We sought the shear strain between [0001] and [11-20] at which the maximum zone-centre phonon frequency without LO shift of Al2O3 (R-3c) reaches 775.0 cm⁻¹, within 1.0 cm⁻¹, using r2SCAN calculations in the unnamed plane-wave code. Only the settings 0, +1.5, +3 and +4.5 % are accessible in the present set of runs.

Starting from 0 %, we obtain 758.2 cm⁻¹.

+3 % was tried next, because the first run, made at the end of the range of settings, gave a value that was too low and left candidates on one side only. It gave 774.5 cm⁻¹.

This lies within the tolerance, and the search for 775.0 cm⁻¹ ended after two runs.